Here we search for one setting. What pressure brings the change in volume per atom of HfCo2Si2 (I4/mmm) to -6.433 %? We accept any result within 0.200 %. The runs use VASP with PBEsol. Our choice is limited to 4, 8, 12 and 16 GPa. Any other setting is outside what we can compute.

We begin with a run at 4 GPa. It returns -1.848 %.

The first run sat at the edge of the available settings. Its result was too high, so every remaining candidate lies on one side. We try 12 GPa and get -5.066 %.

A linear estimate from the last two runs puts the target near 15.4 GPa. We take the closest setting we have, 16 GPa. The result is -6.488 %.

The result lies within the tolerance. The search is over after three runs.